Candidates from a set of 11 films that contain vanadium are calculated in turn, with PBE in the unnamed plane-wave code, until one has an electron affinity within 0.030 eV of 4.692 eV.

Earlier calculations give the mean nearest-neighbour distance for every candidate. The values are as follows.

| candidate | crystal structure | film | mean nearest-neighbour distance (Å) |
|---|---|---|---|
| V2Tl4O7(10-10) | P-3m1 | 15.8 Å | 1.9977 |
| TiVO4(010) | Cmmm | 6.6 Å | 1.8455 |
| HfVO4(110) | – | 7 Å, O at the surface | 1.8840 |
| CsVAs2Te7(100) | C2 | 5.3 Å | 2.7324 |
| LuVO4(110) | I4_1/amd | 5.0 Å | 1.8000 |
| Li2VO3(010) | Cc | 8.5 Å | 1.8303 |
| V2Cd2O7(110) | C2/m | 5.5 Å | 1.8077 |
| VSi3C4(11-20) | P3m1 | 7.8 Å | 1.8468 |
| VMnO4(100) | Pmn2_1 | 8.6 Å | 1.7620 |
| VSiC2(11-20) | P3m1 | 7.8 Å | 1.8641 |
| TaVO5(010) | P2_1/m | 3.7 Å | 1.7586 |

For films that contain vanadium, earlier results indicate that the electron affinity is mostly smaller where the mean nearest-neighbour distance is larger. This serves as a guide. For the first candidate, VSi3C4(11-20), the calculated electron affinity is 4.454 eV. Since the value is too low, the search moves to a smaller mean nearest-neighbour distance. TaVO5(010), with 1.7586 Å, gives 4.996 eV. A straight line through the last two results puts the target at a mean nearest-neighbour distance of about 1.8081 Å. Of the remaining candidates, V2Cd2O7(110) is nearest, with 1.8077 Å. It gives 4.700 eV. This crystal fulfils the condition. The search ends after three runs.